Target: a band gap of 4.41 eV, within 0.20 eV. Candidates: 12 crystals of two elements. Each is calculated in turn with G0W0@PBE in VASP. Structures had been relaxed with r2SCAN+rVV10 before these calculations.

Each candidate's mean atomic mass, known beforehand, is given below.

```json
[
  {"candidate": "PbSe (rock salt)", "mean atomic mass (u)": 143.09},
  {"candidate": "BAs (zinc blende)", "mean atomic mass (u)": 42.87},
  {"candidate": "GeH2 (P2_12_12_1)", "mean atomic mass (u)": 24.88},
  {"candidate": "PtS2 (CdI2 type)", "mean atomic mass (u)": 86.40},
  {"candidate": "AlN (P6_3/mmc)", "mean atomic mass (u)": 20.49},
  {"candidate": "PbSe (Cmcm)", "mean atomic mass (u)": 143.09},
  {"candidate": "GeS (Pnma)", "mean atomic mass (u)": 52.34},
  {"candidate": "TlI (Cmcm)", "mean atomic mass (u)": 165.64},
  {"candidate": "SiH (P-3m1)", "mean atomic mass (u)": 14.55},
  {"candidate": "Se2C (Pa-3)", "mean atomic mass (u)": 56.65},
  {"candidate": "GeF2 (P2_12_12_1)", "mean atomic mass (u)": 36.88},
  {"candidate": "BN (P6_3/mmc)", "mean atomic mass (u)": 12.41}
]
```

Among crystals of two elements, a higher mean atomic mass has mostly gone with a smaller band gap in earlier results. The choice follows this trend. Starting with GeF2 gives 6.18 eV. The last result is too high. A higher mean atomic mass points to PtS2 (86.40 u), which gives 1.21 eV. A linear estimate from the last two results gives a mean atomic mass of about 54.52 u. The closest remaining candidate is Se2C, with 56.65 u. It gives 4.28 eV. This is the crystal that was looked for, so the search ends.